A mean nearest-neighbour distance of 2.59 Å, within 0.01 Å, was sought among 9 crystals that contain nickel by calculating one candidate at a time with PET-OMat-S in UPET 0.3.1.

Each candidate's mean atomic mass, known beforehand, is shown below.

<table>
<tr><th>candidate</th><th>mean atomic mass (u)</th></tr>
<tr><td>CoNi2Pt (P2/m)</td><td>92.8</td></tr>
<tr><td>Co2NiPdSi4 (P1)</td><td>49.4</td></tr>
<tr><td>LiVNiO4 (Cmcm)</td><td>25.8</td></tr>
<tr><td>Al4CoNi3 (P4/mmm)</td><td>42.9</td></tr>
<tr><td>Fe2Ni5Pd (I4/mmm)</td><td>63.9</td></tr>
<tr><td>Al8Co3Ni4Rh (P4/mmm)</td><td>45.6</td></tr>
<tr><td>Fe2Ni2Pt3Ir (Pmmm)</td><td>125.8</td></tr>
<tr><td>Al3Ni2Au3 (P4mm)</td><td>98.7</td></tr>
<tr><td>NiPdRu2Si8 (P2/m)</td><td>49.3</td></tr>
</table>

In the search, use was made of the tendency, seen in earlier results for crystals that contain nickel, of a higher mean atomic mass to go mostly with a larger mean nearest-neighbour distance.

1. The calculation for LiVNiO4, taken first, gave 1.81 Å.
2. This result is too low, so a candidate with a higher mean atomic mass was taken next: Fe2Ni2Pt3Ir, with a mean atomic mass of 125.8 u. It gave 2.64 Å.
3. As the value exceeded the target, Al3Ni2Au3, whose mean atomic mass is lower at 98.7 u, was calculated next and gave 2.59 Å.

This crystal was therefore identified as the one sought, after three runs.